# Volume per atom of BPO4 (I-4) as a function of biaxial strain in the (001) plane, and where it meets the target

The task was to find, by calculation with PBEsol in SIESTA 5.4.2, the biaxial strain in the (001) plane at which BPO4 (I-4) has a volume per atom of 10.68 Å³ within 0.02 Å³. I should say that runs are possible at 0, +0.75, +1.5 and +2.25 % and at nothing in between.

The first setting tried was 0 %, and it gave 10.36 Å³.

The value so far is too low. Since stretching a crystal usually gives it more volume, the next setting belongs on the side that corrects this, so I tried +1.5 %, which gives 10.57 Å³.

Going by a straight line through the last two points, the target should be reached near +2.29 %. The nearest available setting, +2.25 %, gave 10.68 Å³.

That meets the target within the tolerance, so there was no need to go further. In all, the search used three runs.